For AlN (wurtzite), the share of N replaced by P is sought that brings the maximum zone-centre vibration frequency to 601.7 cm⁻¹, within 10.0 cm⁻¹, using PBEsol calculations in VASP. Only the settings 0, 33.3, 66.7, 83.3 and 100 % can be computed.

At 33.3 %, the first run yields 675.1 cm⁻¹. One run cannot show the direction for a value above the target. A run at 0 % is added and gives 728.3 cm⁻¹. Drawing a straight line through the last two points puts the target near 79 %. At 83.3 %, the nearest available setting, the value is 602.9 cm⁻¹. This is within the tolerance, so the search ends.